At which strain along [111] under uniaxial stress does the c-axis Drude plasma energy of PtSn2 (fluorite) reach 5.740 eV, within 0.010 eV? Answered by PBEsol calculations in VASP. Settings other than -3, -1.5, +1.5 and +3 % cannot be run.

Beginning at -1.5 %: 5.789 eV. The value is above target. One run does not show which way to go, so +3 % is tried next, giving 5.954 eV. The last two points, joined by a straight line, give about -2.8 %. Closest available is -3 %, giving 5.745 eV. This lies within tolerance. No further runs are needed.